This memo tracks a search over 9 crystals of space group P4_2/mnm. Target maximum atomic spin moment: 2.516 μB, within 0.090 μB. Runs use PBEsol in the unnamed code, one crystal at a time. Earlier runs already give the volume per atom for all candidates. See the table.

| candidate | volume per atom (Å³) |
|---|---|
| FeF2 | 11.842 |
| MoO2 | 11.229 |
| CoF2 | 11.368 |
| NiF2 | 10.878 |
| Fe2SeO6 | 9.256 |
| V2WO6 | 10.237 |
| Fe2TeO6 | 9.782 |
| MnF2 | 12.850 |
| CuF2 | 11.197 |

Earlier results on crystals of space group P4_2/mnm are used here. In that group, the maximum atomic spin moment is mostly larger where the volume per atom is larger.

Run 1 is MnF2. The maximum atomic spin moment comes out at 4.101 μB.

Too high, so we look for a smaller volume per atom. CoF2 has 11.368 Å³. It gives 2.470 μB.

This crystal fits the target 2.516 μB. The search ends here, after two runs.